## Finding the strain along [100] under uniaxial stress that gives CaSO4 (Cmcm) the band gap I want

Which strain along [100] under uniaxial stress brings the band gap of CaSO4 (Cmcm) to 8.10 eV, within 0.01 eV, can be answered with HSE06@PBE calculations in GPAW, and that is what was done here. The geometries used here come from an earlier relaxation with r2SCAN. We can run the calculation at -1.6, -0.8, 0, +0.8 and +1.6 % and at no other setting.

The search begins at 0 %, which gives 8.13 eV. The value is above the target. With only one run there is no way to know which direction helps, so a second calculation at +0.8 % follows and yields 8.11 eV. That meets the target within the tolerance, so we can stop here.